Which of 11 crystals that contain titanium has a maximum zone-centre phonon frequency without LO shift of 245 cm⁻¹, within 20 cm⁻¹? The maximum zone-centre phonon frequency without LO shift is calculated with PET-OMat-S in UPET 0.3.1, one candidate at a time. Earlier calculations give the following volume per atom for each of the candidates.

| candidate | volume per atom (Å³) |
|---|---|
| Ti2PtSi2 (P4/mbm) | 14.898 |
| TiTa2VSi4 (P2/m) | 16.254 |
| TiVSi2 (Pmmm) | 13.808 |
| Ti5C2N3 (P-6m2) | 10.200 |
| TiNbRuN3 (P3m1) | 10.243 |
| TiGe (zinc blende) | 24.992 |
| TiMoSi (P-62m) | 15.162 |
| TiTaMo2 (P4/mmm) | 16.365 |
| TiCoNiMo (F-43m) | 12.963 |
| Ti4WCN4 (P3m1) | 10.086 |
| Zr3TiAl3Si (Pm) | 18.163 |

Since earlier results for crystals that contain titanium show that those with a larger volume per atom mostly have a lower maximum zone-centre phonon frequency without LO shift, the volume per atom of each candidate offered a guide to where its maximum zone-centre phonon frequency without LO shift would lie.

The search starts with Ti5C2N3, which gives a maximum zone-centre phonon frequency without LO shift of 665 cm⁻¹.

With the value too high, a candidate with a larger volume per atom follows. Zr3TiAl3Si, whose volume per atom is 18.163 Å³, gives 331 cm⁻¹.

This is above the target, and TiGe is chosen next for its larger volume per atom of 24.992 Å³. It yields 246 cm⁻¹.

The search ends here, as this crystal is the one that was looked for.